Finding the biaxial strain in the (0001) plane that gives Ti3Nb2V2N7 (R3m) the density we want

For Ti3Nb2V2N7 (R3m), we look for the biaxial strain in the (0001) plane that brings the density to 6.479 g/cm³, within 0.007 g/cm³. Each run uses r2SCAN in VASP 6.6.1. The settings we can actually compute are 0, +0.75, +1.5 and +2.25 %, and that is the full list.

We begin with 0 %, which gives 6.526 g/cm³.

Right now we are too high. Here the physics helps: stretching a crystal usually lowers its density. That points us to +0.75 %, which gives 6.476 g/cm³.

That falls inside the tolerance around the target, and we are done after two runs.